**A search over thickness of a film with (110) faces for a chosen work function of Au (bcc)**

Calculations with PBE+rVV10L in VASP were used to determine at which thickness of a film with (110) faces the work function of Au (bcc) came to 5.229 eV, within 0.002 eV. The crystal structures had been relaxed with PBEsol before these calculations were made. The calculations were restricted to the settings 4.6, 6.9, 9.2 and 11.5 Å, and no other values were accessible.

Starting at 4.6 Å, the first result was 5.430 eV. Since the first run was at the limit of the range and gave too high a value, every remaining candidate lay on one side of it. The following run used 9.2 Å and returned 5.228 eV. The result lay within the tolerance of the target, so the search for 5.229 eV was complete after two runs.